This search varies the biaxial strain in the (001) plane for CdHg3Br8 (P-42m). The target is a strain normal to the plane of 3.286 %, give or take 0.300 %. The calculations use PBE+D3(BJ) in VASP 6.6.1. The runs are limited to -2, -1, +1 and +2 %.

At +1 %, the first run yields −1.639 %. The value so far is too low. We know that a crystal that is stretched in a plane usually gets thinner across it. This points to −1 % as the next setting. It gives 1.587 %.

By a linear estimate, the target lies at about −2.1 %. The next run is at −2 %, the nearest available setting. It yields 3.124 %. The result lies within the tolerance. No further runs are needed.